We ask at which pressure the lattice parameter a of ZrTi2VSi4 (Pmm2) reaches 3.5659 Å, within 0.0040 Å, and answer this with calculations using PBEsol in Quantum ESPRESSO. We restrict the runs to 0, 4, 8 and 16 GPa, and no intermediate settings are computed.

Starting at 0 GPa, we find 3.5819 Å. The search now has a value that is too high. Because pressure usually shortens the lattice parameters, it turns to 4 GPa, and this run produces 3.5634 Å. With this result inside the tolerance, the search concludes.